We ask at which strain along [010] under uniaxial stress the uniaxial stress of W4Se5S3 (Cm) reaches −3.225 GPa within 0.600 GPa, and answer this with PET-OMat-S+D3(BJ) calculations in UPET 0.3.1. We compute this quantity only at -3, -1.5, +1.5 and +3 %.

The first run, at +3 %, gives 5.256 GPa. Because more stretching needs more tensile stress and the present value is too high, we choose +1.5 % as the next setting. It gives 2.764 GPa. A linear estimate from the last two runs puts the target near −2.1 %, so we run at −1.5 %, the closest available setting, and obtain −3.054 GPa. The result meets the tolerance, and no further runs are needed.